Finding the share of Co replaced by Ir that gives AlCo (CsCl type) a chosen lattice parameter a

This section looks for the share of Co replaced by Ir at which AlCo (CsCl type) has a lattice parameter a of 2.948 Å. A deviation of 0.009 Å is allowed. The calculations use PBEsol in Quantum ESPRESSO. Runs are possible only at the following settings: 0, 33.3, 66.7 and 100 %.

I started at 100 %. This gives 2.990 Å. A value above the target at the end of the range leaves only one direction open. The run with 66.7 % comes next and gives 2.945 Å. This is within the tolerance. The search is complete. Between the runs, an interpolation puts exactly 2.948 Å at about 68.9 %.